Target mean nearest-neighbour distance of Ca3AsN (Pnma): scan over biaxial strain in the (010) plane

Calculations with PBEsol in Quantum ESPRESSO 7.5 were run for Ca3AsN (Pnma) to find the biaxial strain in the (010) plane giving a mean nearest-neighbour distance of 2.5145 Å, within 0.0010 Å. Runs could be carried out only at 0, +0.5, +1 and +1.5 %.

The search began with a run at 0 % and a result of 2.5077 Å.

The result was too low, and it is known that stretching a crystal usually moves its atoms apart. The search therefore moved to +1 %, which gave 2.5168 Å.

The results at 0 % and +1 % bracketed the target. A run at +0.5 %, in between, gave 2.5120 Å.

The search ended without a match. Between +0.5 % and +1 %, which are neighbours among the available settings, the result crossed 2.5145 Å, yet neither value was close enough. Of the two, +1 % was closer with 2.5168 Å. Interpolating linearly gave an estimate of about +0.76 %.